**Search over biaxial strain in the (0001) plane for a target mean nearest-neighbour distance of Mg5Hg3SeS7 (P3m1)**

Runs with r2SCAN in VASP were carried out on Mg5Hg3SeS7 (P3m1) to find the biaxial strain in the (0001) plane that gives a mean nearest-neighbour distance of 2.491 Å, within 0.001 Å. The choice of setting is confined to -2, -1, 0, +1 and +2 %, as runs cannot be performed anywhere else.

A first run was made at 0 %, giving 2.480 Å.

The value obtained so far is too low. Since stretching a crystal usually moves its atoms apart, the next run is made with +2 %, which gives 2.491 Å. This agrees with the target of 2.491 Å within the tolerance. The search is therefore completed, after two runs.